**Selection among crystals with the wurtzite structure by volume per atom**

Which of 10 crystals with the wurtzite structure has a volume per atom of 25.516 Å³, within 0.500 Å³? Candidates were calculated one after another with PBEsol+U in VASP 6.6.1.

Known values of the mean atomic mass for all candidates are given in the following table.

| candidate | mean atomic mass (u) |
|---|---|
| HgS | 116.33 |
| CdO | 64.20 |
| CuCl | 49.50 |
| AgCl | 71.66 |
| CdS | 72.23 |
| AuCl | 116.21 |
| ZnO | 40.69 |
| LiCl | 21.20 |
| MgO | 20.15 |
| MgS | 28.18 |

For crystals with the wurtzite structure, earlier results indicate that the volume per atom is mostly larger where the mean atomic mass is higher. This served as a guide in the search. The first candidate, MgO, gives a volume per atom of 11.829 Å³. With the value below the target, we turned to AuCl, whose mean atomic mass is higher at 116.21 u, giving 21.566 Å³. Next, HgS was chosen for its higher mean atomic mass of 116.33 u, since the previous value was too low. It yields 25.523 Å³. This crystal is therefore the one sought, and the search ended after three runs.